Which of 9 films that contain oxygen reaches an ionisation energy of 7.5 eV, within 0.1 eV? To answer this, I computed the ionisation energy of one candidate at a time with HSE06 in VASP. All calculations start from structures that I relaxed previously with r2SCAN. Table 1 lists the band gap of each candidate, taken from earlier calculations.

```
candidate     crystal structure    film  band gap (eV)
NaIO4(001)               I4_1/a   8.8 Å           4.17
ThGeO4(001)              I4_1/a   5.7 Å           5.37
LaCuSeO(100)             P4/nmm   4.0 Å           2.08
ZrGeO4(010)              P2_1/c   9.3 Å           4.64
Cu2O(111)                 Pn-3m  12.2 Å           1.81
Sc2O3(100)                 C2/m  22.5 Å           5.49
NbVO5(010)                   Cm   5.6 Å           3.13
ZnO(110)              rock salt  15.1 Å           1.68
KTcO4(001)               I4_1/a   6.3 Å           4.89
```

Within films that contain oxygen, earlier calculations show that the ionisation energy mostly rises together with the band gap, such that a larger band gap means a higher ionisation energy. The search followed this trend. I started the search with KTcO4(001), whose ionisation energy came out as 8.7 eV. The result lies above the target, which calls for a smaller band gap. I took NaIO4(001), at 4.17 eV, and its calculation gave 9.6 eV. The result for NaIO4(001) moved away from the target, contrary to the rule of thumb, so the band gap is evidently not all that matters. I continued the search nonetheless. Since the result is above the target, the next candidate was LaCuSeO(100), with a smaller band gap of 2.08 eV. This gave 4.6 eV. A straight line through the last two results puts the target at a band gap of about 3.29 eV. Of the remaining candidates, NbVO5(010) comes closest, at 3.13 eV, and it gave 7.6 eV. This crystal is therefore the one I was looking for.